# Setting the density of Ti3NbSi4 (Pmmm) by varying the biaxial strain in the (001) plane

Which biaxial strain in the (001) plane gives Ti3NbSi4 (Pmmm) a density of 4.94 g/cm³, within 0.01 g/cm³? We address this with PBEsol calculations in VASP 6.6.1. Calculations are available only at -2.4, -1.2, 0, +1.2 and +2.4 %.

We start at -2.4 %. This gives 5.12 g/cm³. The current result is too high. It is known that stretching a crystal usually lowers its density. This points to 0 %, which yields 5.00 g/cm³. The last two runs define a straight line. This line meets the target at about +1.2 %. We use +1.2 %, the nearest available setting, and obtain 4.94 g/cm³. This is within the tolerance, so no further run is needed.